The question is which of 10 gallium-doped crystals comes within 0.200 eV of a substitution energy of 5.529 eV. Calculations with PBE in VASP 6.6.1 check one candidate at a time.

The table lists the distance to the site's neighbours of every candidate, taken from earlier calculations.

```
candidate,crystal structure,defect,mean distance to neighbours (Å)
AgSnSe2,R-3m,"Ga-doped, cell of 28 atoms",2.74
IrSi,Pnma,"Ga-doped, cell of 32 atoms",2.63
ZrSi2Ge3N8,Imm2,"Ga-doped, cell of 28 atoms",2.07
MgVAs2,P6_3/mmc,"Ga-doped, cell of 32 atoms",2.74
LaSc2AlO6,R3,"Ga-doped, cell of 40 atoms",2.07
Hf3Sb,P6_3/mmc,"Ga-doped, cell of 24 atoms",3.08
TiTaAl6,P4/mmm,"Ga-doped, cell of 32 atoms",2.84
Si3GeO8,Cmmm,"Ga-doped, cell of 24 atoms",1.95
Pd,fcc,"Ga-doped, cell of 27 atoms",2.76
SiO2,P3_121,"Ga-doped, cell of 27 atoms",1.83
```

Earlier results on gallium-doped crystals guide the selection. Where the distance to the site's neighbours is larger, the substitution energy is mostly lower. The candidate Ga-doped Pd goes first and gives −2.115 eV. Since the value is too low, we choose Ga-doped SiO2, whose distance to the site's neighbours is smaller at 1.83 Å. Its result is 5.608 eV. The value falls within the tolerance, which makes this the crystal the search looks for.